### Setting the strain along [100] under uniaxial stress for a target transverse strain in Ti7NbN8 (C2/m)

For Ti7NbN8 (C2/m), the goal is a transverse strain of -0.25 %, with a tolerance of 0.06 %. The setting to vary is the strain along [100] under uniaxial stress, and each run is a PBEsol calculation in the unnamed plane-wave code. The available runs cover -2, -1, +1 and +2 % and nothing in between.

The search opens at -2 %, where the result is 0.58 %. The value so far is too high. Since a crystal that is stretched in one direction usually shrinks across it, the next setting to try is -1 %, which gives 0.28 %. The last two results, joined by a straight line, suggest about +0.8 %. At +1 %, the nearest setting on offer, the value is -0.27 %. With the target reached within the tolerance, no further runs are needed. In total the search took three runs.